Screening films that contain sulfur by electron affinity

Among 9 films that contain sulfur, we look for one with an electron affinity of 3.4 eV within 0.1 eV, calculating the electron affinity with LDA in VASP for one candidate at a time. We use crystal structures that were relaxed beforehand with r2SCAN. Previous calculations already determine the band gap for every candidate, which the table summarises.

| candidate | crystal structure | film | band gap (eV) |
|---|---|---|---|
| Li2S(11-20) | P6_3/mmc | 5.8 Å | 2.862 |
| SrS(001) | rock salt | 14.9 Å | 2.296 |
| ZnPbSeS(10-10) | P6_3mc | 10.2 Å | 1.122 |
| Pb3Se2S(001) | Immm | 12.8 Å | 0.851 |
| Lu2S3(0001) | R-3c | 12.0 Å | 2.162 |
| ZrS2(100) | Pca2_1 | 9.6 Å | 1.175 |
| ZnS(110) | zinc blende | 7.7 Å | 2.341 |
| ZnCu2GeSe2S2(010) | Pmn2_1 | 13.2 Å | 0.584 |
| Ba2MgSO6(110) | Fm-3m | 11.0 Å | 1.165 |

Among films that contain sulfur, a larger band gap mostly goes with a smaller electron affinity, according to earlier results. The search uses this to pick the next candidate. The search starts at ZnCu2GeSe2S2(010), whose electron affinity is 4.6 eV. To bring the result down, we take a crystal with a larger band gap, namely ZrS2(100) at 1.175 eV. Its result is 3.4 eV. This crystal meets the target of 3.4 eV, and the search stops.